This search looks for the pressure at which the mean nearest-neighbour distance of Al6C3N2 (R-3m) equals 1.8874 Å, with a tolerance of 0.0020 Å. The calculations are done with r2SCAN in VASP. Calculations are available only at 0, 3, 6 and 12 GPa.

Starting at 0 GPa, the calculation returns 1.8974 Å. It is established that pressure usually brings the atoms closer together. With the value so far too high, the search continues at 6 GPa. The result is 1.8807 Å. By a linear estimate from the two most recent runs, the target lies at about 3.6 GPa. At 3 GPa, the nearest available setting, the result is 1.8888 Å. The target was 1.8874 Å. This result is within the tolerance, so no further run is needed.